Using PBEsol in VASP, we look for the pressure that brings the lattice parameter c of LaYO3 (P3m1) to 5.762 Å, with a tolerance of 0.008 Å. The available settings are limited to 0, 1.5, 3 and 6 GPa.

The first run, at 0 GPa, gives 5.912 Å. Our current value is too high, and pressure usually shortens the lattice parameters. The search therefore moves to 3 GPa, which gives 5.831 Å. From a straight line through the previous two runs, the estimate is about 5.6 GPa. The next run is at 6 GPa, as near to it as we can get, giving 5.757 Å. The result falls within the tolerance, so the search is finished after three runs.